# TiO2 (P6_3/mmc): reaching a target change in volume per atom by varying the pressure

At which pressure does the change in volume per atom of TiO2 (P6_3/mmc) reach -3.6 %, within 0.3 %? We answer this with calculations using LAK in VASP. The runs are limited to 2, 4, 6 and 8 GPa.

At 6 GPa, the first run gives -5.4 %. We are below the target. With one run, the trend is unknown. The next run is at 2 GPa and gives -1.9 %.

A linear estimate from the last two runs points to about 3.9 GPa. We take the nearest setting, 4 GPa. The result is -3.7 %. This value is close enough to the target. No further runs are needed.